How the density of MgCdTe2 (P3m1) responds to pressure

We seek the pressure for which the density of MgCdTe2 (P3m1) equals 5.036 g/cm³ within 0.040 g/cm³. The calculations are done with PBEsol using VASP. Calculations could be carried out at 0, 2, 4 and 8 GPa and at no other settings.

The first run, at 0 GPa, gives 4.810 g/cm³. The result so far is too low. It is known that pressure raises the density. The next run therefore uses 2 GPa. It gives 5.039 g/cm³. The result falls within the tolerance. In total, the search took two runs.